**Search of films with (100) faces for a set value of electron affinity**

Calculations with optB86b-vdW in VASP are used to find, among 12 films with (100) faces, one whose electron affinity is 2.800 eV within 0.100 eV. Candidates are taken one at a time. All crystal structures were relaxed beforehand with PBE.

Values of the band gap for all candidates, obtained in earlier calculations, are collected in the table below.

```
candidate        crystal structure              film  band gap (eV)
SiO2(100)                 P4_12_12             7.6 Å          5.454
Sc2GeTe3Se(100)               Imm2            14.5 Å          0.516
Bi2Se3(100)                   Pnma            11.7 Å          0.986
Si2Ge(100)                    C2/m  11.8 Å, H-capped          0.999
SiGeO4(100)                   P2_1            13.2 Å          1.069
TiO2(100)                   rutile             9.3 Å          2.401
BiSbSe3(100)                  Pnma            17.4 Å          0.896
SiGe(100)                     Pmma   9.9 Å, H-capped          1.104
TiSiO4(100)                 Pmn2_1             8.5 Å          2.132
ZrGeO4(100)                  I-4m2             7.7 Å          2.639
Nb2S5(100)                      C2            19.5 Å          0.627
HfGeO4(100)                   Cmmm             9.8 Å          0.582
```

The choice is guided by earlier results for films with (100) faces: within that group, those with a larger band gap mostly show a smaller electron affinity.

For Nb2S5(100), the first candidate, the electron affinity comes out at 5.756 eV.

Since the result exceeds the target, ZrGeO4(100) is chosen next for its larger band gap of 2.639 eV. Its value is 4.207 eV.

This is too high, so the next candidate has a larger band gap: SiO2(100), with 5.454 eV. It gives 2.754 eV.

The search therefore ends here, after three runs, with this crystal as the answer.